**Searching elemental crystals for a chosen bulk modulus**

Which of 11 elemental crystals has a bulk modulus of 260.8 GPa, within 9.0 GPa? The bulk modulus is calculated with vdW-DF-C09 in SIESTA, one candidate at a time. The following table shows the volume per atom of each candidate. These values come from earlier calculations.

| candidate | structure | volume per atom (Å³) |
|---|---|---|
| Rh | fcc | 13.60 |
| Co | fcc | 10.44 |
| Si | R-3 | 18.29 |
| Pd | fcc | 14.52 |
| Al | fcc | 16.62 |
| Ir | fcc | 14.18 |
| Mo | bcc | 15.46 |
| Ag | fcc | 16.80 |
| Pt | fcc | 15.10 |
| Si | Ia-3 | 18.56 |
| Si | Cmcm | 22.13 |

Among elemental crystals, a larger volume per atom usually goes with a lower bulk modulus. The search uses this as a guide.

1. Starting with Al, we get 79.0 GPa.
2. This is below the target. A candidate with a smaller volume per atom should help, and Co has one, at 10.44 Å³. Its result is 254.6 GPa.

With 254.6 GPa, Co is the crystal we were looking for. It took two runs to find it.